**Selection by volume per atom within crystals that contain tin**

Which of 17 crystals that contain tin has a volume per atom of 30.995 Å³, to within 0.500 Å³? To answer this, candidates are calculated one after another with PBEsol, using GPAW.

The search can draw on the mean atomic mass, which is known for each candidate and listed below.

\begin{tabular}{lrr}
\hline
candidate & structure & mean atomic mass (u) \\
\hline
InAg6Sn & P-6m2 & 110.09 \\
Mg3Sn2As2O2 & I4/mmm & 54.69 \\
CaTiSnPbO6 & F-43m & 50.98 \\
Ag2PdSn & P2\_1/m & 110.22 \\
Ge2Sn2TeSeS2 & Pm & 81.67 \\
Co3SiSn3 & Cm & 80.14 \\
SiGe3Sn2 & Imm2 & 80.57 \\
Co2CuSn & Heusler & 75.03 \\
Y4Hf3SnO14 & R-3m & 56.08 \\
Sn5PbTeSe2S3 & Cm & 98.54 \\
ZnAg2SnTe4 & I-42m & 113.78 \\
Si3Ge2Sn & Cm & 58.04 \\
Si5Ge6Sn & P3m1 & 57.91 \\
VFe2Sn & Heusler & 70.34 \\
KSn2BiO6 & P4/mmm & 58.15 \\
GeSnS2 & Cm & 63.86 \\
ScSn3 & P6\_3/mmc & 100.27 \\
\hline
\end{tabular}

The choice among the candidates draws on earlier results for crystals that contain tin, in which those with a higher mean atomic mass mostly also have a larger volume per atom.

The search started from GeSnS2, for which the calculated volume per atom is 21.308 Å³. The last result is too low, so a crystal with a higher mean atomic mass was taken next: ScSn3, with a mean atomic mass of 100.27 u. It gave 23.752 Å³. The result lies below the target. Accordingly, Ag2PdSn was selected, whose mean atomic mass of 110.22 u is higher. Its calculation yielded 17.206 Å³. Contrary to the guiding tendency, Ag2PdSn led away from the target, which suggests that factors other than mean atomic mass play a part. Further candidates are examined below. Because the result is too low, a candidate with a higher mean atomic mass followed, namely ZnAg2SnTe4 with 113.78 u. The calculated value is 31.021 Å³. This crystal meets the requirement, and the search is accordingly closed.